This section describes a search for the pressure at which the calculated Fermi velocity of FePd (P4/mmm) equals 4.84 ×10⁵ m/s within 0.01 ×10⁵ m/s. All runs used PBEsol as implemented in VASP. Runs are available at 0, 2.5, 5, 7.5 and 10 GPa and at no other settings.

Starting at 0 GPa, we obtain 4.69 ×10⁵ m/s. Since the first run was made at an extreme setting and the value obtained was too low, the remaining settings all lie on one side. Of these, 2.5 GPa is the next, and it gives 4.74 ×10⁵ m/s. A linear estimate based on the last two points places the target near 7.5 GPa. We therefore ran at 7.5 GPa, the closest setting available, and obtained 4.84 ×10⁵ m/s. With the target of 4.84 ×10⁵ m/s now matched within the tolerance, the search ends after three runs.